## Which of the films with (11-20) faces has the wanted surface energy

We have 13 films with (11-20) faces and want one whose surface energy is 0.51 J/m², plus or minus 0.08 J/m². One candidate at a time, we calculate it with PET-OMat-S in UPET.

The table below lists the mean nearest-neighbour distance for every candidate, taken from earlier calculations.

```
candidate           crystal structure   film  mean nearest-neighbour distance (Å)
ZnHgSe2(11-20)                   P3m1  4.2 Å                                 2.46
InPdSn2(11-20)                  P-3m1  6.7 Å                                 2.76
AlAs(11-20)                 NiAs type  9.4 Å                                 2.55
TiCrSb2(11-20)                  P-3m1  8.1 Å                                 2.71
Al4CuRu(11-20)                   R-3m  8.1 Å                                 2.47
VN(11-20)                    wurtzite  4.5 Å                                 1.87
Mg2Zn2HgTe5(11-20)                R3m  4.5 Å                                 2.67
TaWN2(11-20)                    P-6m2  8.7 Å                                 2.13
TaNbC2(11-20)                   P-6m2  9.1 Å                                 2.17
MgZnO2(11-20)                    P3m1  4.9 Å                                 1.93
SiSnC2(11-20)                     R3m  8.3 Å                                 1.92
TiMoN(11-20)                     P3m1  7.5 Å                                 2.02
InAlSb2(11-20)                   P3m1  8.9 Å                                 2.73
```

The choice is guided by earlier results for films with (11-20) faces, in which a larger mean nearest-neighbour distance mostly came with a lower surface energy.

For the first run we take TiMoN(11-20) and get 2.59 J/m².

The value is above the target, so we move to InPdSn2(11-20), with its larger mean nearest-neighbour distance of 2.76 Å. It gives 0.51 J/m².

That meets the target: InPdSn2(11-20) gives 0.51 J/m², after two runs in total.